The question is at what biaxial strain in the (0001) plane the in-plane stress of ScInN2 (R3m) reaches -2.1 GPa, to within 0.5 GPa. It is answered by calculations with LDA in CP2K 2026.2. The set-up allows -1.6, -0.8, +0.8 and +1.6 % only, so any answer has to come from one of these.

A first calculation at -1.6 % comes out at -4.8 GPa. Because more stretching needs more tensile stress, and the current value is too low, -0.8 % is the setting to try next. It gives -2.3 GPa. Inside the tolerance, so no further runs are needed. Two runs in all.